## Determination of the share of Si replaced by Ga that yields a target lattice parameter b in Si5Ge3 (Cmm2)

The question addressed here is at which share of Si replaced by Ga the lattice parameter b of Si5Ge3 (Cmm2) reaches 7.9016 Å, within 0.0010 Å. It is answered by PBE calculations in GPAW 26.7.0. Runs can be performed at 0, 2.5, 5 and 10 % and at no other settings.

A first calculation at 10 % gives 7.9279 Å. The search began at an extreme of the available settings. The value obtained there was too high, which leaves only settings on one side. Of these, 2.5 % is taken next and gives 7.9019 Å. Since this is within the tolerance, the search terminates here, having required two runs.